Goal: find the pressure that brings the mean nearest-neighbour distance of CsLaCl4 (R-3m) to 2.8731 Å within 0.0040 Å, using SevenNet-0 calculations in SevenNet 0.13.0. I can run the calculation at 0, 1.5, 3, 4.5 and 6 GPa and at no other setting.

The first run, at 0 GPa, gives 2.9751 Å. The value so far is too high. Since pressure usually brings the atoms closer together, I moved to 3 GPa, which gave 2.9069 Å.

The straight line through the last two results meets the target at about 4.5 GPa. At 4.5 GPa, the closest setting, the result is 2.8819 Å. The direction was right, but the step was too short. The next run is at 6 GPa, with 2.8599 Å. I found no setting that works. 4.5 GPa and 6 GPa are adjacent settings whose results bracket 2.8731 Å, yet both miss it by more than the tolerance. The nearer one is 4.5 GPa, at 2.8819 Å. Linear interpolation puts the target at roughly 5.1 GPa.